Which of 13 crystals of four elements has an effective hole mass of 0.5 mₑ, within 0.1 mₑ? The effective hole mass is calculated with PBEsol+U in VASP 6.6.1, one candidate at a time. All structures used here come from an earlier relaxation with PBE. The table below collects the band gap for every candidate, as found in earlier calculations.

| candidate | band gap (eV) |
|---|---|
| Mg2Zn3Te3Se2 (R3m) | 0.73 |
| BaSn2PbO6 (Amm2) | 0.63 |
| Zn3Be2Te3Se2 (R3m) | 0.89 |
| LaSc2BiO6 (R32) | 1.83 |
| MgZn2Cd3O6 (Cm) | 0.42 |
| LaGa2BiO6 (R32) | 2.31 |
| CrAgSeS (R3m) | 0.39 |
| Ca2Zn3Te3Se2 (R3m) | 0.62 |
| MgZn4CdO6 (Cm) | 0.92 |
| ZrHfGe2O8 (Pm) | 1.74 |
| TiSnPb2O6 (R3m) | 2.56 |
| BaTi2SnO6 (P4mm) | 1.79 |
| Gd2AlGaO6 (R-3) | 4.52 |

The choice is guided by a trend seen earlier for crystals of four elements. Those with a larger band gap mostly show a larger effective hole mass.

The search begins with TiSnPb2O6, whose effective hole mass is 0.8 mₑ.

The result is too high. We move to a crystal with a smaller band gap, LaSc2BiO6 (1.83 eV), which gives 3.8 mₑ.

For LaSc2BiO6 the value went the wrong way. This shows that band gap is only a rough guide, and the search continues. Since the value lies above the target, we take CrAgSeS, whose band gap is smaller at 0.39 eV. Its result is 0.5 mₑ.

This crystal is the one that was looked for, so the search stops here.